Task: pick out, from 10 crystals that contain silicon, one with a minimum direct gap of 2.085 eV (within 0.100 eV). The minimum direct gap comes from HSE06+D3(BJ)-ATM runs in the unnamed plane-wave code, one crystal per run. Before these calculations, each crystal structure had been relaxed with PBEsol.

The table below gives the known mean atomic mass of each candidate.

```
candidate  structure  mean atomic mass (u)
HfSi4C5          R3m                 35.09
TiSi2O6           C2                 22.23
SiSnN2O           Cc                 38.16
SiGeO4        I4_1md                 27.45
Ge2SiN4           Cc                 32.77
HfSiC2           R3m                 57.65
TiSiC2           R3m                 24.99
Si4GeC5          R3m                 24.50
W2MoSi6         C222                 70.24
SiGeN2O           Cc                 28.95
```

Among crystals that contain silicon, a higher mean atomic mass mostly goes with a smaller minimum direct gap. We use this to choose the next candidate. TiSi2O6 comes first. Its minimum direct gap is 6.147 eV. This is above the target. Next comes W2MoSi6, whose mean atomic mass is higher: 70.24 u. It gives 1.003 eV. The last two results, joined by a straight line, point to a mean atomic mass of roughly 60.14 u. Next: HfSiC2 (57.65 u), result 2.058 eV. That matches 2.085 eV. The search ends after three runs.